At which biaxial strain in the (001) plane does the maximum atomic spin moment of FeNiB (Ima2) come to 1.78 μB, within 0.01 μB? This is determined by calculations with WC in GPAW 26.7.0. The geometries were taken from a previous relaxation with PBEsol. No settings other than 0, +1.2, +2.4 and +3.6 % can be run.

The initial calculation is made at +1.2 % and returns 1.82 μB.

The value exceeds the target. To establish which way to go, a run at 0 % follows. It gives 1.78 μB. That meets the target of 1.78 μB within the set tolerance, so no further runs are needed.